Using LDA in GPAW, I calculate the band gap of one candidate at a time, looking among 14 crystals of three elements for a value of 0.65 eV within 0.10 eV. All calculations start from structures relaxed with PBEsol. The mean atomic mass is already known for each candidate, as listed below.

<table>
<tr><th>candidate</th><th>structure</th><th>mean atomic mass (u)</th></tr>
<tr><td>KLiSe2</td><td>P6_3/mmc</td><td>51.0</td></tr>
<tr><td>Al5GaP6</td><td>P3m1</td><td>32.5</td></tr>
<tr><td>ScAgO2</td><td>P6_3/mmc</td><td>46.2</td></tr>
<tr><td>TaAl10Cu</td><td>R-3</td><td>42.9</td></tr>
<tr><td>K2MgF4</td><td>I4/mmm</td><td>25.5</td></tr>
<tr><td>ZrTiO4</td><td>I4_1/a</td><td>33.8</td></tr>
<tr><td>Fe2CoPt</td><td>P-6m2</td><td>91.4</td></tr>
<tr><td>Tl3BiSe3</td><td>R3m</td><td>151.3</td></tr>
<tr><td>NaGaS2</td><td>I-42d</td><td>39.2</td></tr>
<tr><td>HfZnGa</td><td>P-62m</td><td>104.5</td></tr>
<tr><td>TaMoO4</td><td>P-42_1m</td><td>56.8</td></tr>
<tr><td>Al6AsN5</td><td>P3m1</td><td>25.6</td></tr>
<tr><td>FeNi2Pd</td><td>P4/mmm</td><td>69.9</td></tr>
<tr><td>Al8As5P3</td><td>Pm</td><td>42.7</td></tr>
</table>

Within crystals of three elements, earlier results link a higher mean atomic mass to a smaller band gap in most cases. I let this steer the search.

Starting with Al5GaP6, I obtain 1.58 eV. The result is above the target. Next is KLiSe2, whose mean atomic mass is higher at 51.0 u. It gives 0.66 eV. This crystal fits the requirement. Search complete.